The aim is to find the biaxial strain in the (001) plane at which TiSiGe (F222) has a volume per atom of 14.89 Å³, within 0.02 Å³. Each run is a PBEsol calculation in VASP. No settings other than -1, -0.5, 0, +0.5 and +1 % can be run.

Starting at 0 % gives 14.64 Å³.

Stretching a crystal usually gives it more volume. With the value too low, +0.5 % is the next setting, and it yields 14.76 Å³.

The last two results, joined by a straight line, reach the target at about +1.04 %. At +1 %, the nearest available setting, the result is 14.89 Å³.

This is within the tolerance, and the search ends after three runs.

The table lists every run above in the order of execution.

```
strain (%)  volume per atom (Å³)
0                          14.64
0.5                        14.76
1                          14.89
```